Tuning the strain normal to the plane of SiGe2SnO8 (C2/m) by biaxial strain in the (001) plane

The aim is to find the biaxial strain in the (001) plane that gives SiGe2SnO8 (C2/m) a strain normal to the plane of 1.335 %, to within 0.300 %. Runs with MACE-MPA-0 in MACE 0.3.16 settle the question. Runs are available only at the following settings: -3, -1.5, +1.5 and +3 %.

Starting at −3 %, the calculation gives 3.058 %. At this point the value is too high. We know that a crystal that is stretched in a plane usually gets thinner across it. Following that, the next choice is −1.5 %, and the result is 1.533 %. This is close enough to 1.335 %, so no further runs are needed.